# Searching crystals that contain ruthenium for a target transverse speed of sound

PET-OMAD-S calculations in UPET are run on 9 crystals that contain ruthenium, one at a time, until one shows a transverse speed of sound of 3.0 km/s within 0.1 km/s. From earlier calculations, the candidates have the following volumes per atom:

```
candidate	volume per atom (Å³)
Al8CuRuMo2 (Pmm2)	17.528
Al3Rh2Ru (P-3m1)	13.068
Sc4Cu3Ru (Im-3m)	16.316
AlCuRu (half-Heusler)	14.671
Ti2NbRu3 (Cmmm)	14.603
Nb2CuRu (P4/mmm)	15.130
YRu2Ge2 (I4/mmm)	17.282
RuC2 (Pmmn)	9.617
Al2Ru (I4/mmm)	13.661
```

Earlier results for crystals that contain ruthenium show that those with a larger volume per atom mostly have a lower transverse speed of sound. This guides the choice.

AlCuRu is calculated first and gives 1.6 km/s. Since the value falls short of the target, we pick Al3Rh2Ru, with a smaller volume per atom of 13.068 Å³. Its result is 3.7 km/s. A straight line through the two latest results reaches the target at a volume per atom near 13.602 Å³. Al2Ru has the closest volume per atom of the remaining crystals, 13.661 Å³, and yields 4.2 km/s. Al2Ru goes against the rule of thumb, since its result lies further from the target. The volume per atom alone does not decide the outcome. Since the value exceeds the target, we pick Ti2NbRu3, with a larger volume per atom of 14.603 Å³. Its result is 3.0 km/s. This is the crystal the search was looking for. It took four runs.